The task is to find the pressure at which BaSrCoNiO5 (Pmmm) has a lattice parameter b of 5.491 Å, to within 0.006 Å. Calculations with PBE+U, performed in VASP 6.6.1, provide the answer. Runs are available at 0, 2, 4 and 8 GPa and at no other settings.

The run at 0 GPa serves as a starting point and gives 5.528 Å. Because the current value is too high and pressure usually shortens the lattice parameters, the setting is moved accordingly. The run at 4 GPa gives 5.463 Å. A straight line through the last two runs reaches the target at about 2.3 GPa. The nearest available setting is 2 GPa, which gives 5.493 Å. Since this is within the tolerance, the search is complete.